## Data on Al2InN3 (Cmc2_1): band gap versus biaxial strain in the (001) plane

Calculations with PBE in VASP were used to determine at which biaxial strain in the (001) plane the band gap of Al2InN3 (Cmc2_1) comes to 2.25 eV, within 0.01 eV. Runs are available at -2, -1, 0, +1 and +2 % and at no other settings, which means the setting in question can only be one of these.

The initial run is made at 0 % and gives 2.16 eV. The result falls short of the target, and a second point is needed to tell which way to move. At -2 %, the value is 2.28 eV.

The runs at -2 % and 0 % fall on either side of the target, and a run at -1 %, between them, gives 2.25 eV. That is close enough to 2.25 eV to fall within the tolerance, and no further runs were needed.